Target: a maximum zone-centre phonon frequency without LO shift of 378.75 cm⁻¹ within 0.50 cm⁻¹ for WTeS (single layer). Variable: biaxial strain in its plane. Calculations: PET-MAD-S 1.6+D3(BJ), UPET 0.3.1. The admissible settings are -1, -0.5, 0, +0.5 and +1 %, and no others.

Starting at 0 %: 381.33 cm⁻¹. Since the value is too high and one run cannot show the direction, the next run is at +1 %. It gives 375.72 cm⁻¹.

A straight line through the last two runs reaches the target at about +0.46 %. The nearest available setting is +0.5 %, which gives 378.59 cm⁻¹. The result lies within the tolerance around the target 378.75 cm⁻¹. The search stops after three runs.

All runs described above are listed below in the order in which they were made.

| strain (%) | max. phonon at Γ, no LO shift (cm⁻¹) |
|---|---|
| 0 | 381.33 |
| 1 | 375.72 |
| 0.5 | 378.59 |